Runs with PBE in VASP 6.6.1 are used to find the pressure that brings the mean nearest-neighbour distance of Ba2LaRuO6 (R-3) to 2.173 Å, within 0.002 Å. Calculations are available only at 0, 1.5, 3 and 4.5 GPa.

At 4.5 GPa, the first run gives 2.152 Å.

So far the result is too low, and pressure usually brings the atoms closer together. The search therefore continues with 3 GPa, giving 2.160 Å.

By a straight line through the last two points the target lies at about 0.6 GPa. The run at 0 GPa, nearest to it, gives 2.176 Å.

The runs at 0 GPa and 3 GPa lie on either side of the target. At 1.5 GPa, between them, the value is 2.168 Å.

The search ends without a match. Settings 0 GPa and 1.5 GPa are neighbours whose results enclose 2.173 Å, yet both miss the tolerance. The best available is 0 GPa (2.176 Å), and interpolating between the two gives about 0.6 GPa.